### Selecting from films that contain magnesium by band gap

The candidates are 12 films that contain magnesium. The goal is a band gap of 2.43 eV, within 0.10 eV. Each candidate is calculated separately with PBEsol in VASP.

The following table lists the mean nearest-neighbour distance of each candidate. These values come from earlier calculations.

| candidate | crystal structure | film | mean nearest-neighbour distance (Å) |
|---|---|---|---|
| MgWO4(001) | P2/c | 4.9 Å | 1.811 |
| Mg4ZnO5(110) | I4/mmm | 4.2 Å | 2.101 |
| MgAlIn(010) | – | 9 Å, Al at the surface | 2.896 |
| Mg2CdO3(100) | C2/m | 19.8 Å | 2.124 |
| MgAu(110) | – | 9 Å, Au at the surface | 2.778 |
| La2MgTiO6(010) | P2_1/c | 8.4 Å | 2.017 |
| LiMgSb(110) | half-Heusler | 15.6 Å | 2.710 |
| Mg4TeSeS2(11-20) | P3m1 | 4.2 Å | 2.433 |
| Mg2Cu(010) | Fddd | 6.7 Å | 2.596 |
| CaLi4MgSi2(11-20) | R3m | 6.7 Å | 2.620 |
| MgZn3Se2S2(11-20) | P3m1 | 7.8 Å | 2.340 |
| Mg3Hg2SeS4(11-20) | R3m | 6.2 Å | 2.441 |

Among films that contain magnesium, a larger mean nearest-neighbour distance mostly goes with a smaller band gap. The search uses this to choose the next candidate.

Candidate one is La2MgTiO6(010). It yields 3.03 eV.

The value exceeds the target. A crystal with a larger mean nearest-neighbour distance is chosen next: Mg2CdO3(100), at 2.124 Å. It gives 1.74 eV.

A straight line through the last two results puts the target at a mean nearest-neighbour distance of about 2.067 Å. Among the remaining candidates, Mg4ZnO5(110) comes nearest, at 2.101 Å. It gives 2.43 eV.

This is the crystal the search was looking for. It was found after three runs.